# Selecting from crystals that contain rhodium by density

Using VASP 6.6.1 with PBEsol, we calculate the density of 14 crystals that contain rhodium, one at a time, until one reaches 6.65 g/cm³ within 0.30 g/cm³.

The mean atomic mass is already known for each candidate and is listed below.

\begin{tabular}{lrr}
\hline
candidate & structure & mean atomic mass (u) \\
\hline
Ni4Rh & R-3m & 67.54 \\
AgRh & Cmmm & 105.39 \\
ZnRh & CsCl type & 84.14 \\
Co2Rh & I4/mcm & 73.59 \\
Ti5Al6Rh & P4/mmm & 42.01 \\
BaSrRhO4 & I4mm & 55.98 \\
RhIrSb2Se2 & P2\_1 & 116.10 \\
GdRh2 & cubic Laves & 121.02 \\
Cd2Rh & P4/mmm & 109.24 \\
CdRhGe3 & I4mm & 86.64 \\
RhIrO4 & Pmn2\_1 & 59.85 \\
KRh2P2 & I4/mmm & 61.37 \\
Sc3RhC4 & Immm & 35.73 \\
Al3CoRh4 & P3m1 & 68.94 \\
\hline
\end{tabular}

Among crystals that contain rhodium, a higher mean atomic mass has mostly gone with a higher density in earlier results. We use this to pick candidates.

Our first calculation, for Ti5Al6Rh, yields 4.53 g/cm³. The result is below the target. Next is Ni4Rh, with a higher mean atomic mass of 67.54 u, giving 9.99 g/cm³. A linear estimate from the last two points suggests a mean atomic mass near 51.92 u. Of those left, BaSrRhO4, at 55.98 u, comes closest and yields 6.52 g/cm³. The search ends here, since this crystal is the one that matches 6.65 g/cm³.